Selecting a crystal with a prescribed Debye temperature from crystals of space group P-6m2

To find a Debye temperature of 268.6 K within 10.0 K among 13 crystals of space group P-6m2, the candidates are calculated one by one with SevenNet-0 in SevenNet 0.13.0. The following table reports the mean nearest-neighbour distance of each candidate from earlier calculations.

```
candidate  mean nearest-neighbour distance (Å)
NiCuIr2                                  2.549
Zr3MoN4                                  2.262
VCr2N3                                   2.050
VMo2N3                                   2.133
La2ScGaO6                                2.091
YSc2AlO6                                 2.033
ZrMo3N4                                  2.174
La2ScFeO6                                2.105
LaZnGa                                   2.849
AlGaIn2S6                                2.460
Co3Pd                                    2.496
Co3Cu                                    2.491
VW2N3                                    2.153
```

Within crystals of space group P-6m2, earlier results link a larger mean nearest-neighbour distance to a smaller value of Debye temperature in most cases. The candidates are chosen accordingly.

The calculation for VW2N3, taken first, yields 417.4 K.

Too high a value calls for a larger mean nearest-neighbour distance, so AlGaIn2S6 (2.460 Å) follows. It gives 267.3 K.

AlGaIn2S6 meets the target with 267.3 K, after two runs.